Question: at which strain along [1-100] under uniaxial stress does the mean nearest-neighbour distance of MnCoP (P-62m) reach 2.2482 Å, within 0.0005 Å? Calculations with PBEsol in VASP 6.6.1 answer it. Runs are possible only at -0.75, 0, +0.75 and +1.5 %.

A run at 0 % opens the search with 2.2450 Å. The value so far is too low. Since stretching a crystal usually moves its atoms apart, the next run uses +0.75 %. It gives 2.2463 Å. By a straight line through the two latest runs, the target falls at about +1.85 %. The closest setting, +1.5 %, yields 2.2481 Å. That is within the tolerance. The search ends after three runs.